# Searching crystals of three elements for a target formation energy

The aim is to find, among 8 crystals of three elements, one whose formation energy comes to -0.5881 eV/atom, within 0.0900 eV/atom. I ran r2SCAN in VASP 6.6.1 for one candidate at a time. Here are the candidates with their mean nearest-neighbour distance, as found in earlier calculations:

```
candidate	structure	mean nearest-neighbour distance (Å)
BaSrPb4	P2_1/m	3.205
TaNbO5	P1	1.926
Ti4Si3Ge	P2/m	2.614
Y2GaN3	I4/mmm	2.175
GaPO4	P3_121	1.580
Sr3Cu2O5	Immm	2.135
Zr3Si5C8	P-4	1.957
GaHgRe2	P4/mmm	2.664
```

Earlier results show that, among crystals of three elements, a larger mean nearest-neighbour distance mostly goes with a higher formation energy. This guided which candidate I tried next.

I started with Y2GaN3, whose formation energy came out as -1.2622 eV/atom. Since the result was too low, the next candidate needed a larger mean nearest-neighbour distance. I chose Ti4Si3Ge, with 2.614 Å, and got -0.5086 eV/atom. Since this result is within the tolerance, I stopped here. This is the crystal the search was for.